# Tuning the mean nearest-neighbour distance of AlAgO2 (P6_3/mmc) by strain along [0001] under uniaxial stress

This entry seeks the strain along [0001] under uniaxial stress at which AlAgO2 (P6_3/mmc) has a mean nearest-neighbour distance of 1.975 Å. A deviation of 0.001 Å is accepted. The runs use PBEsol in VASP 6.6.1. Runs are available only at the following settings: 0, +1, +2 and +3 %.

The first run, at 0 %, gives 1.962 Å.
The value so far is too low. It is known that stretching a crystal usually moves its atoms apart. The next setting is chosen on the side this points to. That setting is +1 %. It gives 1.969 Å.
A straight line through the two latest points reaches the target at roughly +1.9 %. The setting +2 % comes closest. The run there gives 1.976 Å.
This is close enough to the target. No further runs are needed.